Finding the pressure that gives LuNiSb (half-Heusler) a target mean nearest-neighbour distance

The question here is at which pressure the mean nearest-neighbour distance of LuNiSb (half-Heusler) reaches 2.663 Å, within 0.003 Å. We answer it with PBEsol calculations in VASP 6.6.1. The set of settings that can be run is fixed to 0, 2, 4 and 8 GPa.

The first run, at 8 GPa, gives 2.621 Å. We know that pressure usually brings the atoms closer together. With the current value too low, the workflow steps to 2 GPa and obtains 2.662 Å. This meets the target within the tolerance. The search took two runs in total.